We look for the biaxial strain in the (001) plane at which CaLi4N2 (I4_1/amd) has a mean nearest-neighbour distance of 2.006 Å. A result within 0.003 Å of this counts as a match. All runs use PBE+D3(BJ) in SIESTA 5.4.2. Before we look for an answer, keep in mind that calculations can only be run at a fixed set of settings, namely -2.4, -1.2, 0, +1.2 and +2.4 %.

The search starts at +1.2 %, where the result is 2.030 Å.

At this point the result is too high. Here a basic fact helps us: stretching a crystal usually moves its atoms apart. Following it, we choose -1.2 % for the next run and obtain 2.006 Å. Because this is within the tolerance, the search is finished after two runs.